The aim is to identify, among 12 crystals that contain molybdenum, a crystal whose density is 10.27 g/cm³ within 0.40 g/cm³. Candidates are calculated sequentially with PBE, using VASP.

The candidates and their known mean atomic mass are listed below.

| candidate | mean atomic mass (u) |
|---|---|
| Ta6Mo (R-3m) | 168.8 |
| Mo3Si4 (R32) | 57.2 |
| MoH3 (P6_322) | 24.7 |
| TaMo4 (P4/mmm) | 113.0 |
| W3Mo (Pm-3n) | 161.9 |
| CrMo2Si6 (Immm) | 45.8 |
| Mo3Si4 (P4/mmm) | 57.2 |
| MoSn (P6/mmm) | 107.3 |
| MoP3 (Cu3Au type) | 47.2 |
| Zr2Mo (cubic Laves) | 92.8 |
| BaMo (Cmcm) | 116.6 |
| Li3Al3Mo (P3m1) | 28.2 |

Among crystals that contain molybdenum, a higher mean atomic mass has in earlier results mostly gone with a higher density, and the choice is made accordingly.

CrMo2Si6 is calculated first. Its density is 5.82 g/cm³. As the result lies below the target, Zr2Mo is chosen next for its higher mean atomic mass of 92.8 u. It yields 7.50 g/cm³. This is below the target, so a crystal with a higher mean atomic mass is taken next: TaMo4, with a mean atomic mass of 113.0 u. It gives 10.04 g/cm³. This meets the target within the tolerance, and the crystal sought is thus identified.